**On locating a prescribed ionisation energy among films that contain oxygen**

It is asked which of 14 films that contain oxygen has an ionisation energy of 8.2 eV, within 0.2 eV. The ionisation energy is calculated with PBE+D3(BJ) in Quantum ESPRESSO 7.5 for one candidate at a time. The geometries had been obtained in advance by relaxation with PBEsol.

From earlier calculations, the band gap is known for each of the candidates. The table below gives these values.

| candidate | crystal structure | film | band gap (eV) |
|---|---|---|---|
| CaLi2GeO4(100) | I-42m | 12.8 Å | 3.61 |
| BaSrO4(100) | Pmn2_1 | 10.1 Å | 2.39 |
| ZnO(10-10) | wurtzite | 11.2 Å | 0.95 |
| MgSiO3(100) | C2/m | 18.5 Å | 4.58 |
| GeO2(100) | rutile | 4.4 Å | 2.70 |
| MgZnO2(010) | Pmmn | 8.5 Å | 2.31 |
| LaAlO3(11-20) | R-3c | 10.7 Å | 3.82 |
| In2O3(0001) | R-3c | 4.8 Å | 1.30 |
| SiGeO4(001) | P2_1/c | 9.4 Å | 2.66 |
| RbSO2F(001) | P2_1/m | 6.8 Å | 4.47 |
| Li2Ga2S3O(11-20) | – | 8 Å, O at the surface | 2.29 |
| Ba2CaB2O6(100) | C2/m | 12.6 Å | 2.96 |
| Al2O3(10-11) | R-3c | 5.9 Å | 5.03 |
| SiO2(001) | rutile | 6.7 Å | 2.46 |

The choice is guided by a trend seen in earlier results for films that contain oxygen: among them, a larger band gap mostly goes with a higher ionisation energy. As the first candidate, SiO2(001) is taken. Its ionisation energy comes out as 6.8 eV. This result is too low, so a crystal with a larger band gap is taken next: LaAlO3(11-20), with a band gap of 3.82 eV. It gives 6.2 eV. The calculation for LaAlO3(11-20) leads away from the target, contrary to the rule of thumb. Other factors besides the band gap must be involved, and the search is resumed. A crystal with a larger band gap is needed because the last value is too low. The choice falls on Al2O3(10-11) (band gap 5.03 eV), which gives 8.2 eV. The search is concluded with Al2O3(10-11), whose value of 8.2 eV satisfies the target of 8.2 eV.